### Tuning the density of NiCu4 (C2/m) through the biaxial strain in the (001) plane

We now ask at which biaxial strain in the (001) plane the density of NiCu4 (C2/m) reaches 9.458 g/cm³, to within 0.020 g/cm³, and we answer this with calculations using PET-OMAD-S in UPET. The only settings at which we can run the calculation are -3, -1.5, 0, +1.5 and +3 %.

The first run, at -3 %, gives 9.631 g/cm³.

We know that stretching a crystal usually lowers its density. With the current value too high, this points us toward -1.5 %, and the run there gives 9.503 g/cm³.

The direction was right and the step too short, so we continue to 0 % and find 9.384 g/cm³.

The target of 9.458 g/cm³ falls between the results for -1.5 % and 0 %, two adjacent settings, and neither is close enough to count. We therefore report the closer one, -1.5 %, with 9.503 g/cm³, and note that a linear estimate puts the target at about -0.9 %.